Using PET-OMat-S+D3(BJ) in UPET, we look for the strain along [001] under uniaxial stress that brings the uniaxial stress of RbCaIBr2 (Pmma) to 0.26 GPa, within 0.06 GPa. Now, runs can be done at -2.4, -1.2, +1.2 and +2.4 %, but not at any other setting.

Our opening run at -1.2 % yields -0.29 GPa. The value so far is too low, and since more stretching needs more tensile stress, the next setting to try is +1.2 %, which gives 0.28 GPa. So we have hit the target of 0.26 GPa within the tolerance, and it took two runs in total. Between the runs, an interpolation puts the exact value of 0.26 GPa at about +1.12 %.